The aim is a band gap of 1.67 eV, within 0.07 eV, among 10 crystals that contain gallium. Each candidate gets its own r2SCAN+rVV10 calculation in the unnamed code. Mean nearest-neighbour distances for each candidate, from earlier calculations:

| candidate | structure | mean nearest-neighbour distance (Å) |
|---|---|---|
| GaGeBi3Se7 | P3m1 | 2.781 |
| GaIn3Se3S | Pm | 2.522 |
| Ga8Pb3 | Immm | 2.708 |
| GaIn3N4 | P3m1 | 2.069 |
| YGaInN3 | P3m1 | 2.269 |
| Hf2GaC | R-3m | 2.423 |
| GaInO3 | R-3 | 1.978 |
| AlGaCu2O4 | P-3m1 | 1.873 |
| Sc3GaO | Pm-3m | 2.341 |
| Y2ScGaN4 | R3m | 2.294 |

Among crystals that contain gallium, a larger mean nearest-neighbour distance has mostly gone with a smaller band gap in earlier results, so the choice is made with that in mind.

GaIn3Se3S is calculated first and gives 0.94 eV. Too low. Next is YGaInN3, which has a smaller mean nearest-neighbour distance (2.269 Å), giving 1.68 eV. This is the crystal we were looking for, so the search stops here.